This study searches for the pressure that brings the mean nearest-neighbour distance of CuSbSe2 (R3m) to 2.5160 Å, to within 0.0020 Å, using PBE calculations in VASP 6.6.1. Runs can be performed at 0, 0.5, 1 and 2 GPa, and at no settings in between.

At 0 GPa, the first calculation gives a value of 2.5340 Å. At this point the result is too high. It is known that pressure usually brings the atoms closer together. This points the search toward 0.5 GPa, where the value is 2.5218 Å. The direction was correct, but the step fell short. Continuing to 2 GPa gives 2.4939 Å. A linear estimate from the last two results places the target near 0.81 GPa, so the next run is at 1 GPa, the closest available setting. It yields 2.5116 Å. Both neighbouring settings, 0.5 GPa and 1 GPa, miss the tolerance, although the target of 2.5160 Å lies between their results. The search therefore reports 1 GPa as the closest, with 2.5116 Å. Interpolating linearly between the two results gives an estimate of about 0.78 GPa.

For reference, the runs described so far are listed below in the order of calculation.

| pressure (GPa) | mean nearest-neighbour distance (Å) |
|---|---|
| 0 | 2.5340 |
| 0.5 | 2.5218 |
| 2 | 2.4939 |
| 1 | 2.5116 |